Search among crystals that contain mercury for a target minimum optical phonon frequency

Which of 17 crystals that contain mercury has a minimum optical phonon frequency of 33 cm⁻¹, within 2 cm⁻¹, is determined with LDA in GPAW, the minimum optical phonon frequency being calculated for one candidate at a time. Values of the volume per atom, obtained in earlier calculations, are given for each candidate in the following table.

| candidate | structure | volume per atom (Å³) |
|---|---|---|
| MgHg2Te3 | P3m1 | 32.892 |
| MgHgSe2 | R3m | 26.597 |
| ZnHgSe2 | R3m | 24.613 |
| HfHg2Se4 | I-4 | 26.773 |
| MgHg2Te3 | I-4m2 | 32.864 |
| HgTe | wurtzite | 33.204 |
| HgS | wurtzite | 24.706 |
| LuHgSn | half-Heusler | 25.016 |
| MgHgSe2 | P-4m2 | 26.560 |
| Cd3HgTe2Se2 | Pmm2 | 29.887 |
| BeHgS2 | P-4m2 | 18.617 |
| ZnHgTeSe | R3m | 27.218 |
| Hg2SeS | P-4m2 | 26.320 |
| ZnHg2Te3 | I-4m2 | 30.953 |
| Hg2Ir | P4/mmm | 20.450 |
| Hg4SeS3 | P3m1 | 25.505 |
| ZnHg3Te4 | P-4m2 | 31.464 |

It is known from earlier results for crystals that contain mercury that the minimum optical phonon frequency is mostly lower when the volume per atom is larger. The search is directed accordingly.

1. The search starts with Hg2SeS, giving 22 cm⁻¹.
2. Too low a value is obtained, so the search moves to a smaller volume per atom. For ZnHgSe2, with 24.613 Å³, the result is 32 cm⁻¹.

A value of 32 cm⁻¹ is obtained for ZnHgSe2, which meets the target. In total, two runs were made.